PBE calculations in VASP are used to find at which biaxial strain in the (001) plane the volume per atom of SiGeSnS6 (Cc) equals 24.80 Å³, within 0.05 Å³. Calculations can be carried out only at the following settings: -3, -2, -1 and 0 %.

Starting at −1 %, the result is 25.42 Å³. Physically, stretching a crystal usually gives it more volume. The value so far being too high, the next run uses −3 % and produces 24.79 Å³.

That result lies within the tolerance, so the search stops here after two runs. For exactly 24.80 Å³, interpolation between runs gives about −2.97 %.